We look among 10 crystals that contain lithium for one whose mean nearest-neighbour distance equals 2.3751 Å to within 0.0400 Å. Each candidate in turn receives a PBE calculation in VASP 6.6.1. The table below gives the known mean atomic mass of each candidate.

| candidate | mean atomic mass (u) |
|---|---|
| LiScZn2O4 (P4/mmm) | 30.83 |
| Li3Ag2BrCl4 (R3m) | 45.83 |
| Na3LiBr4 (Pm-3m) | 49.44 |
| LiTiFeO4 (Imm2) | 24.95 |
| LiFeO2 (P6_3mc) | 23.70 |
| Li2Y2MgSn (P-6m2) | 55.78 |
| Li4GaIn3Se8 (R3m) | 67.11 |
| Li5GeP3 (C2/c) | 22.25 |
| NaLiMg2V2O8 (Amm2) | 22.03 |
| LiBC (P6_3/mmc) | 9.92 |

Earlier results for crystals that contain lithium show that those with a higher mean atomic mass mostly have a larger mean nearest-neighbour distance. This guides the choice of candidates.

The search starts with LiBC. Its mean nearest-neighbour distance is 1.8468 Å. This result is too low, so we turn to a crystal with a higher mean atomic mass: LiScZn2O4, whose mean atomic mass is 30.83 u. It gives 2.0832 Å. Drawing a straight line through the two latest results, we expect the target at a mean atomic mass of roughly 56.65 u. Li2Y2MgSn, with 55.78 u, lies nearest among the rest. It yields 2.9451 Å. The last two results, joined by a straight line, point to a mean atomic mass of about 39.28 u. Of the candidates left, Li3Ag2BrCl4 (45.83 u) comes closest, and its calculation returns 2.4465 Å. This search does not reach its target of 2.3751 Å. After four runs, the results and the guiding rule confine the mean atomic mass of the wanted crystal to values between 30.83 u and 45.83 u, a range that no untried candidate occupies. The value nearest to it is 2.4465 Å, obtained for Li3Ag2BrCl4.